We search among 11 crystals that contain vanadium for one with a formation energy of -1.3278 eV/atom within 0.0500 eV/atom, computing one candidate after the other with r2SCAN in VASP 6.6.1.

From earlier calculations we already know the mean nearest-neighbour distance of every candidate. The table collects these values.

```
candidate             mean nearest-neighbour distance (Å)
TaVN2 (Amm2)                                        2.111
VIr2W (Imma)                                        2.563
VCr5Si2 (P-4m2)                                     2.305
Ta4V6GaSi (P-3m1)                                   2.583
VIrSi (half-Heusler)                                2.475
HfV2Si6 (C222)                                      2.508
V2Ni5Pd5 (Pmmm)                                     2.549
Ta4NbVN6 (P-6)                                      2.068
VWSi2Ge2 (P4mm)                                     2.585
TiVW2O8 (Cm)                                        1.924
VMoN2 (Pmma)                                        2.103
```

Earlier results for crystals that contain vanadium show that those with a larger mean nearest-neighbour distance mostly have a higher formation energy. We use this to guide the choice.

1. The search begins with TiVW2O8 and obtains -2.4630 eV/atom.
2. The result falls short of the target. Next comes VIrSi, whose mean nearest-neighbour distance is larger at 2.475 Å, and it yields -0.7504 eV/atom.
3. Fitting a straight line to the last two results places the target at a mean nearest-neighbour distance of about 2.289 Å. VCr5Si2, at 2.305 Å, is the closest of those left, and its result is -0.2338 eV/atom.
4. The result for VCr5Si2 moves away from the target, against the rule of thumb, so the mean nearest-neighbour distance is not all that counts. The search continues. Since the value is too high, we choose Ta4NbVN6, with a smaller mean nearest-neighbour distance of 2.068 Å, and obtain -1.3233 eV/atom.

With this the target -1.3278 eV/atom is reached, and this crystal is our answer. The search uses four runs.